Searching over the pressure for a chosen density of Al2Ni2CuPt (P-4m2)

The question is at which pressure the density of Al2Ni2CuPt (P-4m2) reaches 8.19 g/cm³, within 0.05 g/cm³. I answered it with calculations using PBEsol in VASP 6.6.1. As for the grid, it covers 0, 5, 10 and 20 GPa and nothing in between, since no other settings could be run.

First try: 0 GPa, which gives 7.93 g/cm³. So far the result is too low, and pressure raises the density. That points to 5 GPa, and running it gave 8.21 g/cm³. That is within tolerance of the target, so the search stops here.